## Selection of crystals of space group Pmn2_1 by band gap

The question was which of 10 crystals of space group Pmn2_1 had a band gap of 4.50 eV, within 0.20 eV. The band gap was calculated for one candidate at a time with LDA in GPAW. All crystals were taken in structures that had already been relaxed with PBEsol. For all candidates, the mean atomic mass was known beforehand:

| candidate | mean atomic mass (u) |
|---|---|
| AgBiF4 | 65.47 |
| AlHO2 | 15.00 |
| FeAsCl | 55.41 |
| Li3AsO4 | 19.97 |
| Li3BiO4 | 36.72 |
| GaHO2 | 25.68 |
| ScHfSiGe | 81.04 |
| TiVO4 | 27.13 |
| Mn2GaB | 47.60 |
| ZrTiSi2 | 48.82 |

Among crystals of space group Pmn2_1, a higher mean atomic mass had mostly gone with a smaller band gap in earlier results. The choice was guided by this.

1. Li3BiO4 was calculated first. Its band gap was 1.30 eV.
2. Since the value fell short of the target, the next candidate was Li3AsO4, with a lower mean atomic mass of 19.97 u. Its result was 4.38 eV.

The crystal therefore met the requirement, and the search stopped here.